Here is the question. Which of these 10 crystals of space group Fm-3m has a longitudinal speed of sound of 5.98 km/s, within 0.03 km/s? We calculate the longitudinal speed of sound one candidate at a time, with SevenNet-l3i5 in SevenNet 0.13.0.

Earlier calculations already give the volume per atom for each candidate. The table shows them.

```
candidate  volume per atom (Å³)
Ba2TiPbO6                14.739
Ba2TaRuO6                13.845
Ba2ZrPbO6                15.894
Ba2TiRuO6                13.237
Ba2ZrNbO6                14.862
Ca2MgTeO6                12.263
Ba2HfPbO6                15.615
CaLaRu2O6                12.440
Ba2ScTiO6                13.997
SrHf2CdO6                14.005
```

Among crystals of space group Fm-3m, earlier results link the two properties. A larger volume per atom mostly comes with a lower longitudinal speed of sound. That guides the next choice.

First up is Ba2TiPbO6, which gives 5.83 km/s.

We fell short. So we pick Ba2ScTiO6, which has a smaller volume per atom of 13.997 Å³. The result is 6.57 km/s.

Above target. We go to SrHf2CdO6, with its larger volume per atom of 14.005 Å³, and get 5.97 km/s.

That is close enough to the target. This crystal is the one, and it took three runs to find.